Objective: a density of 9.21 g/cm³ ± 0.02 g/cm³ for Al2NiPt (P2_1), reached by adjusting the biaxial strain in the (010) plane. Method: MACE-MPA-0, run in MACE. The available settings are limited to -1.6, -0.8, 0, +0.8 and +1.6 %, and no runs are possible in between.

A first run at 0 % gives a value of 9.36 g/cm³.
The result so far is too high, and stretching a crystal usually lowers its density. On that basis the search continues with +1.6 %, which returns 9.20 g/cm³.
The search ends here, since the result is close enough to the target. Total: two runs.